Here the question is which of 12 crystals that contain gold reaches a Fermi velocity of 4.54 ×10⁵ m/s, within 0.30 ×10⁵ m/s. We answer it by calculating one candidate after another with PBE+D3(BJ) in GPAW 26.7.0. The following table reports the volume per atom of each candidate as known from earlier calculations.

```
candidate     structure  volume per atom (Å³)
Al2Au      antifluorite                  18.0
Li3Au             Fm-3m                  14.4
AuSe3            P4/mmm                  21.5
AuSe          NiAs type                  20.9
AlAuPCl             R3m                  19.3
AuBr          rock salt                  23.2
AuBSe2             P3m1                  19.1
AuBiTe2            P3m1                  32.5
AlAuPI              R3m                  21.3
Mg2AgAu         Heusler                  17.2
GaAuSe2            P3m1                  23.2
LuAu          CsCl type                  21.3
```

Earlier results indicate that, within crystals that contain gold, the Fermi velocity is mostly lower where the volume per atom is larger. This trend guides the selection.

For the first candidate, AuSe, the calculation gives 5.30 ×10⁵ m/s.

Too high, so we pick a crystal with a larger volume per atom. The choice is AuSe3, at 21.5 Å³, which gives 11.20 ×10⁵ m/s.

The calculation for AuSe3 departs from the target instead of approaching it. Other factors besides the volume per atom clearly play a part, and the search proceeds. To bring the result down, the next candidate is AuBiTe2, whose volume per atom of 32.5 Å³ is larger. It gives 3.32 ×10⁵ m/s.

That is too low, so the next candidate has a smaller volume per atom: AuBr, at 23.2 Å³. It gives 4.55 ×10⁵ m/s.

This matches the target of 4.54 ×10⁵ m/s, and the search stops after four runs.